# Finding the strain along [110] under uniaxial stress at which AlP (zinc blende) reaches a chosen mean nearest-neighbour distance

Calculations with LDA in CP2K are used to find out which strain along [110] under uniaxial stress brings the mean nearest-neighbour distance of AlP (zinc blende) to 2.3208 Å, to within 0.0010 Å. It should be kept in mind that runs are possible only at -4.5, -3, -1.5 and 0 %.

The search starts at 0 %, where the result is 2.3508 Å. At this stage the value is too high. Since stretching a crystal usually moves its atoms apart, the search moved to -3 %, and the calculation there gave 2.3305 Å. Following a straight line through the last two points, the target should be reached at about -4.4 %. At -4.5 %, the closest setting available, the result is 2.3212 Å. This is within the tolerance of the target, so the search ends here.